This section looks for the share of Si replaced by Ge that brings the mean nearest-neighbour distance of Mg2Si (antifluorite) to 2.745 Å within 0.001 Å. Each run is a PET-OMAD-S calculation in UPET 0.3.1. The available settings are 0, 25, 50, 75 and 100 %. Nothing in between can be computed.

Our starting point is 25 %, with a result of 2.740 Å. The value is below the target, but from a single run we cannot tell the direction. A second run at 0 % gives 2.738 Å.

The last step went the wrong way, so we try 50 %, on the other side. That gives 2.742 Å. We moved in the right direction but are not there yet. The next run, further on at 75 %, gives 2.745 Å. The result lies within the tolerance, which completes the search.